Of 11 crystals of space group R-3m, we looked for one with a basal-plane phonon-limited resistivity at 300 K of 14.3 μΩ cm to within 1.0 μΩ cm, calculating the basal-plane phonon-limited resistivity at 300 K with PBEsol in the unnamed plane-wave code for one candidate at a time.

Each candidate's Drude plasma energy, taken from earlier calculations, is given in the table.

```
candidate  Drude plasma energy (eV)
HfNiSi4                         3.5
Hf3C2                           3.4
NbVC2                           5.4
CuAgSn                          6.5
WB2                             6.7
RhRu                            9.3
HfNbC2                          5.7
Li3Al2                          5.3
TiNiSi4                         3.2
ZrNiSi4                         3.1
Au                              8.7
```

Among crystals of space group R-3m, earlier results had shown that the basal-plane phonon-limited resistivity at 300 K was mostly lower where the Drude plasma energy was higher. We used this to pick candidates.

First, Hf3C2 was calculated and gave 16.4 μΩ cm.

The result was above the target, so HfNiSi4 came next, at a higher Drude plasma energy of 3.5 eV. It gave 41.7 μΩ cm.

Contrary to the rule of thumb, HfNiSi4 took the result further from the target. The Drude plasma energy alone did not decide the outcome, and we continued. To bring the value down, we picked WB2, with a higher Drude plasma energy of 6.7 eV, and obtained 13.7 μΩ cm.

After three runs, WB2 gave 13.7 μΩ cm and met the target.